The aim of this experiment is to find the biaxial strain in the (10-10) plane at which BaAgAs (P6_3/mmc) has a density of 6.127 g/cm³, with a tolerance of 0.030 g/cm³. The runs use MACE-MPA-0 in MACE 0.3.16. The possible settings for a run are limited to -3, -1.5, 0, +1.5 and +3 %, so the answer has to be found among these values.

We begin at 0 %, which yields 6.265 g/cm³. The present result is too high, and stretching a crystal usually lowers its density. This points to +3 % as the next setting. There the value comes out at 5.986 g/cm³.

Assuming a straight-line dependence through the last two runs, the target would be met at about +1.5 %. At +1.5 %, the nearest available setting, the result is 6.125 g/cm³. That is within the tolerance, and no further run is needed.